Using the biaxial strain in the (100) plane to bring the in-plane stress of Mg2PN3 (Cmc2_1) to a chosen value

What we set out to find was the biaxial strain in the (100) plane that brought the in-plane stress of Mg2PN3 (Cmc2_1) to 6.987 GPa within 0.700 GPa, using HSE06 calculations in VASP 6.6.1. Only the settings -2.4, -1.2, +1.2 and +2.4 % are admissible for the calculations.

The first run, at -1.2 %, gave -3.675 GPa. Since more stretching needs more tensile stress, and our value was too low, we went to +2.4 % next. It came out at 7.261 GPa.

This was close enough to 6.987 GPa, so no further runs were needed. Interpolated between the runs, the exact value of 6.987 GPa sat at about +2.31 %.